For Cd4TeS3 (Amm2), the goal is a lattice parameter b of 8.65 Å within 0.01 Å, and PBE calculations in VASP are used to find the share of S replaced by Se that achieves it. Only the settings 0, 33.3, 66.7 and 100 % were available for the calculations, and any answer must be drawn from them.

The search opens with a run at 33.3 %, which gives 8.74 Å. The value is too high. Because one run cannot indicate the direction, a second one at 100 % is needed, and it gives 8.92 Å.

The last step went the wrong way, so the next run is at 0 %, on the other side. It gives 8.65 Å. This meets the target of 8.65 Å within the tolerance, and the search stops.

Taken together, the runs form the sequence shown in the table below, from first to last.

```
share replaced (%)  b (Å)
33.3                 8.74
100                  8.92
0                    8.65
```